# Setting the volume per atom of KCrF3 (C2/m) by biaxial strain in the (001) plane

Target: a volume per atom of 14.98 Å³, within 0.01 Å³, for KCrF3 (C2/m). Setting varied: biaxial strain in the (001) plane. Method: PBE in VASP 6.6.1. The accessible settings are limited to -2.4, -1.6, -0.8 and 0 %.

Run one, at 0 %: 15.18 Å³. So far the result is too high. Because stretching a crystal usually gives it more volume, the search moves to −0.8 %. The result there is 15.08 Å³. A straight line through the two latest results meets the target near −1.60 %, so the next run uses −1.6 % and gives 14.99 Å³. The result lies close enough to 14.98 Å³, within the tolerance, and the search is complete.